The following runs, performed with MACE-MPA-0+D3(BJ) in MACE, seek the pressure that brings the density of LaYAl2O6 (P4/mmm) to 6.034 g/cm³, with a tolerance of 0.007 g/cm³. Calculations are available only at the following settings: 0, 1.5, 3 and 4.5 GPa.

Starting at 0 GPa, the value obtained is 5.993 g/cm³.

So far the result is too low. It is known that pressure raises the density. The search therefore moves to 3 GPa, which yields 6.082 g/cm³.

A straight line through the last two runs reaches the target at about 1.4 GPa. The nearest available setting is 1.5 GPa, which gives 6.038 g/cm³.

The result is within the tolerance, so no further run is needed. In total, three runs were made.